# On the strain along [010] under uniaxial stress at which Fe2Ni3Pt3 (Cmmm) attains a prescribed volume per atom

The question is at which strain along [010] under uniaxial stress the volume per atom of Fe2Ni3Pt3 (Cmmm) reaches 13.321 Å³, to within 0.009 Å³. Calculations with MACE 0.3.16 at the MACE-MPA-0 level are used to answer it. Calculations are, however, available only at -3, -1.5, 0, +1.5 and +3 %, so the answer must be drawn from these settings alone.

At +1.5 %, the calculation yields 13.251 Å³. +3 % is the setting taken next. The reasoning is straightforward: the value is at present too low, and stretching a crystal usually gives it more volume. At +3 % the calculation gives 13.316 Å³. This agrees with the target of 13.321 Å³ to within the tolerance, and the search ends after two runs.